This search looks for the thickness of a film with (001) faces giving NiSi (P2_13) a surface energy of 1.12 J/m², with a tolerance of 0.01 J/m². Each run is a PBEsol calculation in the unnamed plane-wave code. For reference, the available settings are 4.5, 6.7, 8.9 and 11.2 Å, and no others.

The first run, at 11.2 Å, gives 1.06 J/m².

Value too low on the first run, at the limit of the range. With only one side left to try, 8.9 Å is the obvious next step. It returns 1.08 J/m².

That step helped but fell short, and the next run goes on to 4.5 Å. Result: 1.19 J/m².

The target lies between the results at 4.5 Å and 8.9 Å, so the next run is at 6.7 Å, between the two. It gives 1.12 J/m².

That is within the tolerance of the target, so the search stops here after four runs.